### Which pressure gives the wanted band gap for Si3SnO8 (R3m)

The band gap of Si3SnO8 (R3m) should come to 6.901 eV, within 0.010 eV. The question is which pressure achieves this. Runs with GLLB-SC in GPAW are used to find out. All structures had first been relaxed with LDA. Only 0, 2.5, 5 and 7.5 GPa can be used. Other settings are not available for runs.

First run: at 0 GPa, the value is 6.715 eV.

No setting lies past the one used first. That first value was too low. The search can therefore move in one direction only. It moves to 5 GPa, which gives 6.898 eV.

This lies within the tolerance. The search took two runs.